Our aim was to find a candidate among 8 crystals that contain zinc with a formation energy within 0.090 eV/atom of -1.581 eV/atom. The calculations were done one crystal at a time in VASP with rev-vdW-DF2.

The table below lists the mean nearest-neighbour distance of each candidate, taken from earlier calculations.

| candidate | structure | mean nearest-neighbour distance (Å) |
|---|---|---|
| ZnFeSe2 | P-4m2 | 2.48 |
| CaZnSnO3 | P4mm | 2.13 |
| ZnSnO2 | Pmm2 | 2.07 |
| ZnGe2O3 | P4mm | 2.04 |
| ZnO | zinc blende | 1.99 |
| ZnPb2O3 | P4/nmm | 2.23 |
| ScZnTlC2 | P-4m2 | 2.29 |
| ZnTe2C | R3m | 2.25 |

Among crystals that contain zinc, earlier results show that a higher formation energy is mostly found where the mean nearest-neighbour distance is larger. This guided our choice.

First we calculated ZnGe2O3: -1.159 eV/atom.

The result is too high. ZnO, with a mean nearest-neighbour distance of 1.99 Å, is a candidate with a smaller mean nearest-neighbour distance, and it gives -1.578 eV/atom.

Since this is within the tolerance of the target, we can stop here.